The aim is to find a crystal among 10 films that contain zinc whose surface energy is 1.06 J/m², accurate to 0.07 J/m². Candidates are run one at a time with r2SCAN+rVV10 in the unnamed code. We already have the mean nearest-neighbour distances of all the candidates from earlier work:

| candidate | crystal structure | film | mean nearest-neighbour distance (Å) |
|---|---|---|---|
| MgZn2CdO4(010) | Amm2 | 12.0 Å | 1.94 |
| Y2ZnNiO6(11-20) | R-3 | 5.4 Å | 1.93 |
| ZnGeO3(001) | Pnma | 10.0 Å | 1.90 |
| ZnMoN2(11-20) | P6_3/mmc | 4.3 Å | 1.89 |
| Mg2ZnO3(010) | Immm | 8.6 Å | 2.09 |
| Zn4TeSe2S(100) | I-42m | 14.2 Å | 2.35 |
| Zn2AsBr(11-20) | R3m | 6.1 Å | 2.38 |
| ZrZnN2(11-20) | P3m1 | 6.5 Å | 1.94 |
| MgZn3O4(11-20) | P3m1 | 8.2 Å | 1.92 |
| InGaZnO4(11-20) | R3m | 5.0 Å | 1.93 |

Among films that contain zinc, a larger mean nearest-neighbour distance has mostly gone with a lower surface energy in earlier results. We use this to choose the next candidate.

Starting with Y2ZnNiO6(11-20), the result is 1.49 J/m². Too high, then, so we look for a larger mean nearest-neighbour distance and pick Mg2ZnO3(010) (2.09 Å). The result is 1.19 J/m². The result is too high. Choosing a larger mean nearest-neighbour distance, we take Zn4TeSe2S(100), whose mean nearest-neighbour distance is 2.35 Å, and get 1.04 J/m². That makes this the crystal we were after, and the search is complete.